**Screening crystals of space group Pmm2 that contain oxygen for a target band gap**

This search targets a band gap of 1.24 eV, within 0.20 eV, among 11 crystals of space group Pmm2 that contain oxygen. Each candidate is calculated separately with r2SCAN in the unnamed plane-wave code.

For each candidate, the formation energy is known from earlier calculations and is listed below.

| candidate | formation energy (eV/atom) |
|---|---|
| HfSi3Ge2Sn2O16 | -2.33 |
| ZrPbBi2O6 | -1.77 |
| SrTiSnPbO6 | -2.50 |
| Sr2NbSbO6 | -2.49 |
| KLaHf2O6 | -3.54 |
| SrCaHf2O6 | -3.57 |
| ZrHfTi2O8 | -3.42 |
| BaSrZr2O6 | -3.57 |
| MoTe3O12 | -1.08 |
| ReW3O12 | -2.15 |
| W3SeO12 | -1.72 |

Earlier results for crystals of space group Pmm2 that contain oxygen show that a higher formation energy mostly goes with a smaller band gap, which guides the choice of candidates.

First, SrTiSnPbO6 is calculated, yielding 3.16 eV.

The result exceeds the target. We turn to W3SeO12, whose formation energy is higher at -1.72 eV/atom, and obtain 1.26 eV.

The search concludes with this crystal, which matches the target.